Matching a chosen effective hole mass within a set of crystals that contain chlorine

Which of these 9 crystals that contain chlorine reaches an effective hole mass of 1.3 mₑ, to within 0.1 mₑ? To find out, we run PBEsol calculations in Quantum ESPRESSO 7.5, one crystal after another. The table below lists the band gap of each candidate, taken from earlier calculations.

```
candidate     structure  band gap (eV)
Sr10As5Br4Cl       R-3m          1.277
Na2GaH4ClO4      P4/nmm          4.119
CaCl2          fluorite          4.703
BaNa4S2Cl2       P4/mmm          2.243
CsSr2AsCl2        P-6m2          0.491
SrLi4Se2Cl2      P4/mmm          2.863
Sr3NCl3           Pm-3m          1.114
Rb3Sb2Cl9          P321          2.251
Sr2H2BrCl          P4mm          3.667
```

Previous results for crystals that contain chlorine show effective hole mass mostly increasing with band gap, so the candidates are chosen with that in mind.

Our first calculation is for Sr10As5Br4Cl, with a result of 0.6 mₑ.

Since we fell short, the next choice is BaNa4S2Cl2, with a larger band gap of 2.243 eV. Its result is 1.3 mₑ.

Since the value is within the tolerance, this is the crystal the search was meant to find.